# HgSnPb3S5 (I4mm): reaching a target mean nearest-neighbour distance by varying the pressure

Here I looked for the pressure that gives HgSnPb3S5 (I4mm) a mean nearest-neighbour distance of 2.7457 Å, allowing a deviation of 0.0005 Å. All runs used PBEsol in VASP. One thing to be aware of is that the setting cannot be varied freely. Runs are possible at 0, 1, 2 and 4 GPa and at no other values.

Starting at 1 GPa, the value is 2.7538 Å. The current result is too high, and pressure usually brings the atoms closer together. Putting those two together, the next setting to try was 4 GPa. It gave 2.7456 Å.

Since this is within the tolerance, the search is finished, with two runs in total. To hit 2.7457 Å exactly, interpolation between the runs suggests a setting near 3.96 GPa.